**Which of the crystals that contain silicon has the elastic constant C12 we want**

The question is which of 11 crystals that contain silicon reaches an elastic constant C12 of 101 GPa, give or take 3 GPa. Each candidate gets its own PET-OMAD-S calculation in UPET.

Here is the formation energy of each candidate, from earlier calculations:

| candidate | structure | formation energy (eV/atom) |
|---|---|---|
| Ti3Ta3Si2B | P-62m | -0.64 |
| NbSi7C8 | P3m1 | -0.16 |
| TiSiC | I-4m2 | -0.08 |
| Zr5SiN8 | F-43m | -1.49 |
| WSiGe | I4mm | -0.22 |
| Si3Ge4Pb | P3m1 | 0.16 |
| Nb2SiC | P-6m2 | -0.41 |
| Si5GeC4 | P3m1 | -0.03 |
| Zr2Pd12Si3Ge | P-6 | -0.70 |
| Ru4Si3C | R3 | -0.29 |
| HfTaSi | P4/nmm | -0.70 |

Earlier results for crystals that contain silicon show that those with a higher formation energy mostly have a lower elastic constant C12. We can use that to guide the choice. We start with HfTaSi, and its elastic constant C12 comes out at 198 GPa. The value being too high, the search turns to Si3Ge4Pb, which has a higher formation energy (0.16 eV/atom). Its calculated value is 43 GPa. A linear estimate from the last two runs points to a formation energy of around -0.16 eV/atom. So next is NbSi7C8, at -0.16 eV/atom, and the result is 105 GPa. From a straight line through the last two results, the target sits at about -0.14 eV/atom in formation energy. Nearest of the remaining candidates is TiSiC (-0.08 eV/atom), which gives 114 GPa. So TiSiC took us further from the target, even though formation energy said otherwise. Formation energy is only a rough guide, and the search continues. Since the result is above the target, we pick Si5GeC4 with its higher formation energy of -0.03 eV/atom. That gives 100 GPa. That matches the target of 101 GPa within the tolerance, so this crystal is the one we wanted.